Search for the pressure at which LaLuRu6Si4 (P6/mmm) reaches a set density

Aim: the pressure that brings the density of LaLuRu6Si4 (P6/mmm) to 8.816 g/cm³, within 0.010 g/cm³. Method: r2SCAN in GPAW 26.7.0. My calculations are restricted to the settings 0, 1.5, 3 and 4.5 GPa, so I cannot evaluate any value in between.

I start at 0 GPa. The result is 8.790 g/cm³. The last run left the value too low. Given that pressure raises the density, the next setting should be 1.5 GPa. With it I get 8.859 g/cm³. No available setting meets the tolerance. The target of 8.816 g/cm³ lies between the results for 0 GPa and 1.5 GPa, which are neighbouring settings, but neither result is close enough. The closer of the two is 0 GPa, at 8.790 g/cm³. A straight line between the two results reaches 8.816 g/cm³ at about 0.6 GPa.